The aim is to identify, among 12 crystals of space group R3m, a crystal whose mean nearest-neighbour distance is 2.025 Å within 0.030 Å. Calculations with MACE-MPA-0 in MACE are performed on one candidate at a time.

For all candidates, the mean atomic mass is available beforehand and appears in the table that follows.

\begin{tabular}{lr}
\hline
candidate & mean atomic mass (u) \\
\hline
MgBe3Te2S2 & 46.33 \\
Co2Ni2RuSi10 & 41.14 \\
GdGa3B3 & 56.98 \\
Al3Ga2As3P2 & 50.71 \\
Mg2Zn2HgO5 & 46.00 \\
ZrSnPb2O6 & 72.03 \\
ZnSnO2 & 54.02 \\
YTlSeS & 101.08 \\
MnFeNiPt & 91.14 \\
ScZnAuO4 & 53.04 \\
VTl3Se3S & 116.63 \\
Mg6CdTe5Se2 & 75.30 \\
\hline
\end{tabular}

Among crystals of space group R3m, previous calculations indicate that a higher mean atomic mass generally accompanies a larger mean nearest-neighbour distance. The search is directed accordingly.

The initial candidate, ZnSnO2, gives a value of 2.090 Å. Because this value is above the target, the next calculation concerns Al3Ga2As3P2, whose mean atomic mass is lower, at 50.71 u. It returns 2.426 Å. Against the expectation from the rule of thumb, Al3Ga2As3P2 gives a value further from the target. The mean atomic mass is therefore not the sole factor, and the search proceeds. Since the value exceeds the target, the search turns to a crystal with a lower mean atomic mass, namely Mg2Zn2HgO5 (46.00 u). The result is 2.018 Å. With this value the search is complete, as this crystal meets the requirement.